## Tuning the density of states near the Fermi level of Hf (hcp) through the thickness of a film with (10-10) faces

We look for the thickness of a film with (10-10) faces that brings the density of states near the Fermi level of Hf (hcp) to 1.068 states/eV per atom, with a tolerance of 0.020 states/eV per atom. The calculations use rev-vdW-DF2 as implemented in CP2K. The structures used here come from a prior relaxation with r2SCAN. Runs are only possible at the following settings: 5.5, 10.9, 16.4 and 21.9 Å.

The search begins at 5.5 Å, with a result of 1.509 states/eV per atom. Next came 10.9 Å, which gave 1.323 states/eV per atom. It was chosen because the first run, made at the outermost setting, had produced a value that was too high, leaving only the settings on one side.

The step helped, though not enough. Continuing to 21.9 Å gives 1.022 states/eV per atom. The target lies between the results at 10.9 Å and 21.9 Å, so we try 16.4 Å, which lies between them. It gives 1.077 states/eV per atom. This meets the tolerance, and the search ends here, having taken four runs in total.

The following table brings together each of the runs described above, kept in their original order.

```
thickness (Å)  DOS within 0.2 eV of the Fermi level (states/eV per atom)
5.5                                                                1.509
10.9                                                               1.323
21.9                                                               1.022
16.4                                                               1.077
```